### How the volume per atom of HfTiSe4 (Cmmm) depends on strain along [100] under uniaxial stress: status of the search

My target is a volume per atom of 23.702 Å³ for HfTiSe4 (Cmmm), with a tolerance of 0.030 Å³. I vary the strain along [100] under uniaxial stress and calculate each setting with LDA in SIESTA. Runs are possible only at 0, +1.5, +3 and +4.5 %, so the answer has to come from these settings.

My first calculation was at 0 %. The result is 23.257 Å³. The value so far was too low. Since stretching a crystal usually gives it more volume, I moved to +3 %, on the side this points to, and obtained 23.705 Å³. This is within the tolerance, so I stopped the search after two runs. An interpolation between the runs places the setting for exactly 23.702 Å³ near +2.98 %.